At which pressure does the volume per atom of YAs (rock salt) reach 23.884 Å³? We allow a tolerance of 0.060 Å³ and find the answer with PBE calculations in CP2K. Before we look for an answer, keep in mind that calculations can only be run at a fixed set of settings, namely 0, 1.5, 3 and 4.5 GPa.

As a starting point we choose 0 GPa, and the calculation gives 24.753 Å³. The value so far is too high. We know that pressure lowers the volume per atom, so the next setting should lie on the side this points to. We try 3 GPa, which gives 23.867 Å³. Because this is within the tolerance, the search is finished after two runs. To hit 23.884 Å³ exactly, we would need a setting of about 2.94 GPa, as an interpolation between the runs shows.